Using PBEsol in Quantum ESPRESSO, I searched for the biaxial strain in the (001) plane at which HfNb2Pb3O9 (Cmmm) has a strain normal to the plane of -1.33 %, to within 0.10 %. The available runs cover -2.4, -1.2, +1.2 and +2.4 % and nothing in between.

I start at +1.2 % and get -0.70 %. With the value too high, I used what is known from physics: a crystal that is stretched in a plane usually gets thinner across it. That pointed me to +2.4 %, and the run gave -1.35 %. That is close enough, so no further runs were needed.